# Finding the share of N replaced by O at which VN (NiAs type) reaches a set lattice parameter a

Target: a lattice parameter a of 2.698 Å, within 0.002 Å, for VN (NiAs type). Setting varied: share of N replaced by O. Method: GFN1-xTB in tblite 0.8.0. The accessible settings are limited to 0, 5.56, 12.5 and 25 %.

Starting at 12.5 %, the value is 2.703 Å.

The value lies above the target. With one point the direction is unknown, so a second run follows at 5.56 %, giving 2.695 Å. No setting meets the tolerance. The results for 5.56 % and 12.5 % bracket the target of 2.698 Å, but neither lies within tolerance. The closest is 5.56 %, at 2.695 Å. A straight line between the two results reaches 2.698 Å at about 8.2 %.